## Biaxial strain in the (001) plane required for a given volume per atom of MnAl2Co (P4/mmm)

The target is a volume per atom of 12.13 Å³ for MnAl2Co (P4/mmm), to within 0.02 Å³. The setting varied is biaxial strain in the (001) plane, and each run uses PW91 in VASP. The data cover the settings -2.4, -1.2, 0, +1.2 and +2.4 % and no others.

The first run, at +2.4 %, gives 12.46 Å³. It is known that stretching a crystal usually gives it more volume. With the current value too high, the next run uses 0 % and yields 12.12 Å³. Here the result is close enough to 12.13 Å³ to fall within the tolerance, which ends the search.